The question addressed here is what share of Cu replaced by Ag gives AlNiCu3 (Cm) a density of 8.76 g/cm³, allowing a deviation of 0.06 g/cm³. It is answered by calculations with PBEsol in VASP. Calculations are available only at 0, 33.3, 50, 83.3 and 100 %.

Starting at 100 %, the calculation returns 8.97 g/cm³. The value from the first run, taken at an end of the range, was too high. Since the search cannot go further in that direction, it proceeds to 50 %, where the value is 8.43 g/cm³. A linear estimate from the last two results places the target near 81 %, so the next run is made at 83.3 %, yielding 8.74 g/cm³. The result is within the tolerance, so no further runs are needed. The search required three runs in total.